I search for the share of P replaced by As that gives LiZnP (half-Heusler) a lattice parameter a of 5.7953 Å (tolerance 0.0100 Å), calculating with SCAN in GPAW. Runs are possible at 0, 25, 50, 75 and 100 % only, so I have to work with those points.

Starting point: 100 %, giving 5.8906 Å.

The first run already sat at an end of the available settings and gave a value that is too high. Only one direction is left to try. I took 50 %, which gives 5.7905 Å. That is inside the tolerance, and I need no further runs.